### Locating a crystal of a given volume per atom among crystals that contain chlorine

Among 13 crystals that contain chlorine, we look for a volume per atom of 43.7 Å³, within 0.8 Å³, and run PET-OMat-S in UPET 0.3.1 on one candidate at a time.

Each candidate comes with a known mean atomic mass, listed below.

```
candidate     structure  mean atomic mass (u)
K4Na2MnCl8       I4/mmm                  36.1
In2GeI3Cl3          R3m                  87.7
Na2CuBr2Cl         P3m1                  50.8
CsSnIBrCl          Pmm2                  98.8
Mg3H2Cl4         I4/mmm                  24.1
Cs2Ge2Br3Cl3      P-4m2                  75.7
Cs2LiBiCl6        Fm-3m                  69.4
Tl3BrCl2          P-6m2                 127.3
Rb2K2PCl           R-3m                  52.6
Na3VAs2Cl2         Fmm2                  42.6
Cu2AsCl            P3m1                  59.4
Cu3Ag2BrCl4         R3m                  62.8
K2AgSbCl6         Fm-3m                  52.1
```

The search draws on earlier results for crystals that contain chlorine, in which the volume per atom is mostly larger where the mean atomic mass is higher.

The first candidate is K4Na2MnCl8, and its volume per atom comes out as 30.5 Å³. The value falls short, so we move to In2GeI3Cl3, with a higher mean atomic mass of 87.7 u. It returns 37.5 Å³. The result falls short of the target. We therefore pick CsSnIBrCl, whose mean atomic mass is higher at 98.8 u, and obtain 43.1 Å³. That matches the target of 43.7 Å³, and the search stops after three runs.